## Search for a prescribed maximum zone-centre phonon frequency without LO shift among crystals of four elements

Among 12 crystals of four elements, we seek one with a maximum zone-centre phonon frequency without LO shift of 284.22 cm⁻¹ ± 20.00 cm⁻¹, computing candidates in turn with PET-OMAD-S using UPET.

Previously calculated bulk moduli of the candidates are given below.

```
candidate,structure,bulk modulus (GPa)
Ga2In3As3P2,R3m,60.9
LaSc4InN6,C2/m,160.0
Ga5BP2N4,P3m1,146.2
TiNbSi2Ge2,F222,140.3
TaW4Si9Ge,I4mm,203.5
La2Al4Cu3Ag3,Amm2,90.7
K2TaVO6,Fm-3m,186.4
MgZnCdTe3,P6_3mc,40.0
MgZn2Se2S,I-4m2,59.8
Ga2InSbN2,P3m1,83.2
HfTa2MoC4,Pmm2,287.8
Li6WSiO8,Pm,64.4
```

For crystals of four elements, earlier results link a higher bulk modulus mostly to a higher maximum zone-centre phonon frequency without LO shift. This guides the selection.

TiNbSi2Ge2 is tried first, with a maximum zone-centre phonon frequency without LO shift of 368.35 cm⁻¹.

Too high. A lower bulk modulus is needed, so La2Al4Cu3Ag3 (bulk modulus 90.7 GPa) is calculated, giving 366.47 cm⁻¹.

To lower the result, the next candidate has a lower bulk modulus: Li6WSiO8 at 64.4 GPa, yielding 912.66 cm⁻¹.

The result of Li6WSiO8 moved away from the target, against the rule of thumb, so the bulk modulus is not all that counts. The search continues. Since the value lies above the target, we turn to MgZnCdTe3, whose bulk modulus is lower at 40.0 GPa. It gives 275.11 cm⁻¹.

With this result, the crystal matching 284.22 cm⁻¹ is found.